The task was to find which of 10 crystals that contain scandium had a bulk modulus of 57.2 GPa, within 5.0 GPa. The bulk modulus was calculated with PET-OMat-S in UPET for one candidate at a time. Earlier calculations had given the formation energy for each candidate, as shown in the following table.

```
candidate    structure  formation energy (eV/atom)
Sc3Al3Ga2Pt      P-62m                      −0.829
ScAlN2          P4/mmm                      −1.442
ScCd2         I4_1/amd                      −0.192
Sc3AlIn2N6        C2/m                      −1.019
YSc3N            Pm-3m                      −0.542
ScAlInN3          C2/c                      −0.861
ScVSi2          Pmn2_1                      −0.581
Sc7GaN8           R-3m                      −1.721
Sc3Ga2N5          Immm                      −1.172
Sc2AlIn2N5        C2/m                      −0.839
```

Earlier results for crystals that contain scandium showed that those with a higher formation energy mostly had a lower bulk modulus, and this was used to guide the choice of candidates.

1. The first candidate was Sc3Ga2N5, with a calculated bulk modulus of 193.4 GPa.
2. Since the result was above the target, I moved to a higher formation energy and took ScCd2 (−0.192 eV/atom). This gave 58.0 GPa.

This crystal was therefore the one sought, found after two runs.